At which strain along [001] under uniaxial stress does the density of Nb5Co4W (P4/mmm) reach 10.09 g/cm³, within 0.01 g/cm³? This is answered with r2SCAN calculations in VASP. The calculations are limited to -0.75, 0, +0.75 and +1.5 %, and no other settings are possible.

Starting at 0 %, the value comes out as 10.06 g/cm³. The value so far is too low. Since stretching a crystal usually lowers its density, the next setting should lie on the side that corrects this, so the next run uses -0.75 %. It gives 10.09 g/cm³. That is close enough to the target 10.09 g/cm³, and the search ends after two runs.